Our aim is a crystal with a Drude plasma energy of 4.2 eV, within 0.1 eV, among 12 crystals that contain scandium. We calculate candidates one after the other with PBE in VASP. For each candidate, the volume per atom is already known from earlier calculations:

| candidate | volume per atom (Å³) |
|---|---|
| ScTi2N3 (Immm) | 10.1 |
| ScAg2 (I4/mmm) | 19.0 |
| MgScAg2 (Heusler) | 19.3 |
| ScAlAg2 (Heusler) | 18.1 |
| Y2ScSb3 (Immm) | 28.5 |
| ScAu2 (I4/mmm) | 18.7 |
| Sc3TlB (Pm-3m) | 20.6 |
| MgSc (CsCl type) | 23.3 |
| Sc2AlRu3 (P-3m1) | 15.5 |
| ScNi2Si2 (I4/mmm) | 14.0 |
| ScSb (rock salt) | 25.6 |
| ScGe (Cmcm) | 19.3 |

The search relies on earlier results for crystals that contain scandium, in which a larger volume per atom mostly comes with a lower Drude plasma energy.

The search begins with ScTi2N3. Its Drude plasma energy is 6.0 eV. We are above the target and move to a larger volume per atom: ScAu2, at 18.7 Å³, yields 4.5 eV. A linear estimate from the last two results suggests a volume per atom of roughly 20.4 Å³. The closest remaining candidate is Sc3TlB, with 20.6 Å³, whose calculation yielded 2.6 eV. The linear estimate through the last two points is a volume per atom of 19.0 Å³. The nearest candidate still open is ScAg2, with 19.0 Å³. The result is 4.3 eV. With this result the crystal matches 4.2 eV, and the search stops after four runs.